The biaxial strain in the (001) plane is sought at which CaS (rock salt) has a Debye temperature of 463.0 K (tolerance 1.0 K). Runs are done with PBEsol in Quantum ESPRESSO. The available settings are limited to 0, +0.8, +1.6 and +2.4 %, and no runs are possible in between.

Run 1 at +0.8 %: 457.4 K. Too low. With one point the trend is unknown, so +1.6 % is tried next, giving 451.0 K. Fitting a straight line to the last two results puts the target near +0.10 %. A run at 0 %, the nearest available setting, yields 463.7 K. This is within tolerance of the target, and the search ends.